Search over biaxial strain in the (001) plane for a given volume per atom in InI3 (P2_1/c)

This section looks for the biaxial strain in the (001) plane at which the volume per atom of InI3 (P2_1/c) is 43.535 Å³, within 0.100 Å³. All runs use PET-MAD-S 1.6+D3(BJ) in UPET. Calculations can be carried out only at the following settings: -3, -1.5, 0, +1.5 and +3 %.

Starting at 0 %, the result is 42.866 Å³. Because stretching a crystal usually gives it more volume, a value that is too low indicates which side to search next. The choice is +3 %, giving 44.215 Å³. From a linear estimate through the last two runs, the target lies near +1.5 %. The run at +1.5 %, the closest available, gives 43.558 Å³. That result lies within the tolerance, so the search stops here after three runs.